## Crystals that contain magnesium: search for a set volume per atom

The aim was to find which of 11 crystals that contain magnesium had a volume per atom of 10.352 Å³, within 0.200 Å³. The volume per atom was calculated with SevenNet-0+D3(BJ) in SevenNet, one candidate at a time.

Each candidate was listed with its mean atomic mass, which was known beforehand.

| candidate | structure | mean atomic mass (u) |
|---|---|---|
| MgAl2O4 | Imma | 20.32 |
| Mg3ZnO4 | R-3m | 25.29 |
| Mg10ZnCdO12 | P-1 | 25.53 |
| Mg2SiO4 | Pnma | 20.10 |
| Mg2GaAgSe4 | I-42m | 67.76 |
| K2BaMgP2O8 | P-3m1 | 30.70 |
| MgSiN2 | Pna2_1 | 20.10 |
| MgCdGe2O6 | R3 | 37.80 |
| Mg2Sn3O5 | R3m | 48.47 |
| Rb2BaMgP2O8 | P-3m1 | 37.32 |
| MgZr2O5 | Cmcm | 35.84 |

Earlier results for crystals that contain magnesium had shown that those with a higher mean atomic mass mostly had a larger volume per atom. This guided the choice of candidates.

First, K2BaMgP2O8 was calculated, giving 13.263 Å³.

The value lay above the target. Mg2SiO4, with a lower mean atomic mass of 20.10 u, was calculated next and gave 10.393 Å³.

This crystal met the tolerance, and the search stopped after two runs.